This search aims to find the pressure at which PtS (P4_2/mmc) attains an elastic constant C13 of 155.86 GPa, to within 3.00 GPa, using PBEsol calculations in Quantum ESPRESSO 7.5. Only the settings 0, 2.5, 5, 7.5 and 10 GPa were available for the calculations, and any answer must be drawn from them.

We begin at 0 GPa, which yields 140.68 GPa. With the first run at a limit of the range and its value too low, the search could move in one direction only. It turned next to 5 GPa, and the result was 168.70 GPa. Following a linear estimate of about 2.7 GPa from the last two runs, we take the closest available setting, 2.5 GPa, which gives 154.76 GPa. This lies within the tolerance, so the search ends here.